## Finding the pressure that gives Sr2VFeO6 (P4/mmm) a chosen lattice parameter c

Below, the pressure is varied for Sr2VFeO6 (P4/mmm) until its lattice parameter c lies within 0.01 Å of 7.35 Å. The calculations were done in VASP with PBEsol. Calculations are available only at the following settings: 0, 4, 8 and 16 GPa.

Starting at 4 GPa, we obtain 7.53 Å.

We know that pressure usually shortens the lattice parameters. With the value too high, the next run uses 16 GPa and gives 7.36 Å. This is within the tolerance, so the search stops here.